# Progress report: searching crystals that contain gallium for a given density

The task is to find, among 10 crystals that contain gallium, a crystal whose density is 6.026 g/cm³ to within 0.100 g/cm³. Each candidate is calculated separately using MACE with MACE-MPA-0.

For every candidate I already have the mean atomic mass, given in this table.

```
candidate            mean atomic mass (u)
AlGa2In3Sb6 (P31m)                    103
NdGaGe (P-6m2)                         96
LaGa3B4O12 (R32)                       29
Al2Ga2InAs4P (Cm)                      64
BaScGa8 (C2/m)                         74
Mn3GaCo4 (I4_1/amd)                    59
ScGa2InS6 (Imm2)                       49
GaBP2 (P-4m2)                          36
Al4GaP5 (R3m)                          33
GaAuGeSe4 (I-4)                        94
```

To choose the next candidate, I relied on earlier results for crystals that contain gallium: in these, a higher mean atomic mass mostly comes with a higher density.

The first candidate is Al2Ga2InAs4P, with a density of 4.418 g/cm³.

The value is too low. So the next pick is GaAuGeSe4, whose mean atomic mass is higher, at 94 u. It gives 6.003 g/cm³.

This crystal meets the target of 6.026 g/cm³, and I stopped the search here.